For Cd3Se2S (P3m1), the strain along [0001] under uniaxial stress is adjusted until the calculated mean nearest-neighbour distance lies within 0.0006 Å of 2.6087 Å. All runs use SevenNet-l3i5+D3(BJ) in SevenNet. Runs can be performed at 0, +1.2, +2.4 and +3.6 %, and at no other setting.

The search begins at 0 %, where the value obtained is 2.5961 Å.

The current result is too low, and stretching a crystal usually moves its atoms apart. The search therefore moves to +2.4 %. Result: 2.6041 Å.

Assuming a straight line through the last two results, the target lies near +3.8 %. The run is made at the closest available setting, +3.6 %, and gives 2.6088 Å.

The tolerance is met, and no further runs are needed. The search took three runs.